### Screening crystals of space group R3m for a chosen elastic constant C44

This part of the report searches 15 crystals of space group R3m for one with an elastic constant C44 of 41.4 GPa, within 2.0 GPa, and the elastic constant C44 of each candidate is calculated in turn with PBE in VASP. From earlier calculations, the mean nearest-neighbour distance is available for every candidate, as shown in the following table.

```
candidate,mean nearest-neighbour distance (Å)
BaYbPBr,3.0382
Al3Ga2AsP4,2.3918
Mg2BeCd2Te5,2.7199
Si3Sn,2.4299
SnPbTeS,3.0210
Ti2InNi2P,2.3832
Al5As2PN2,2.1404
Si6SnC,2.1778
InBSbP,2.2083
AlIn4As4P,2.5878
CaMgTeSe,2.9135
Ga5SbAs4,2.5038
Al4As3P,2.4425
Zn3Cd2SeS4,2.4320
MgCdSe2,2.6249
```

For crystals of space group R3m, earlier results indicate that a larger mean nearest-neighbour distance usually goes together with a lower elastic constant C44. This helped in deciding which candidate to try.

Starting with BaYbPBr, the elastic constant C44 comes out as 16.0 GPa. Because the last result is too low, AlIn4As4P was taken next, as its mean nearest-neighbour distance of 2.5878 Å is smaller, and the calculation gives 25.1 GPa. This is too low, so the next candidate should have a smaller mean nearest-neighbour distance: Ti2InNi2P, with a mean nearest-neighbour distance of 2.3832 Å, which gives 66.8 GPa. The last two results give a straight line that reaches the target at a mean nearest-neighbour distance of roughly 2.5078 Å, and Ga5SbAs4, whose mean nearest-neighbour distance of 2.5038 Å is nearest among those left, gives 33.1 GPa. A straight line through the last two results puts the target at a mean nearest-neighbour distance of about 2.4741 Å. Of the remaining candidates, Al4As3P comes closest with 2.4425 Å, and it gives 36.7 GPa. Drawing a straight line through the last two results, the target would be reached at a mean nearest-neighbour distance of about 2.3625 Å, so the nearest remaining candidate, Al3Ga2AsP4 (2.3918 Å), was calculated next and gives 41.4 GPa. This value is sufficiently close to the target, so this crystal is the one the search was aiming for.